We wish to identify which of 14 crystals of space group I-42m comes within 0.090 Å of a lattice parameter a of 4.280 Å. Each candidate is calculated separately in VASP with PBEsol+U.

The table below gives the mean atomic mass of each candidate, which is known in advance.

| candidate | mean atomic mass (u) |
|---|---|
| Cu2ZnSnSe4 | 78 |
| MgBe3O4 | 14 |
| Be3CdO4 | 25 |
| Be3HgO4 | 36 |
| ZnAl2Se4 | 62 |
| HfZnCu2S4 | 62 |
| Mg2ZnHgTe4 | 103 |
| Cu2GeO4 | 38 |
| CaBe3O4 | 16 |
| Zn2AlCuTe4 | 91 |
| Mg2AlCuTe4 | 81 |
| Be3CoO4 | 19 |
| Cu2SnO4 | 44 |
| Mg2ZnHgS4 | 55 |

Among crystals of space group I-42m, a higher mean atomic mass has mostly gone together with a larger lattice parameter a in earlier results. This helps us decide which candidate to try next.

We begin with Mg2ZnHgTe4. Its lattice parameter a comes out as 6.357 Å. Because this is too high, the next run is for Be3CdO4, a crystal with a lower mean atomic mass (25 u). It yields 4.225 Å. Its value matches the target of 4.280 Å within the tolerance, so this crystal is the one we sought.